The aim here is to find the strain along [100] under uniaxial stress at which SnPb2Se2S (Immm) has a volume per atom of 28.25 Å³ to within 0.01 Å³. We address this with PET-OMat-S in UPET. Runs are available at -1.5, -0.75, 0, +0.75 and +1.5 % and at no other settings.

Our first calculation was done at 0 %. It yields 28.39 Å³. The value so far is too high. Since stretching a crystal usually gives it more volume, the next run moved to -1.5 %, which gave 28.25 Å³. That result lies within the tolerance, and no further runs were needed. The search took two runs in total.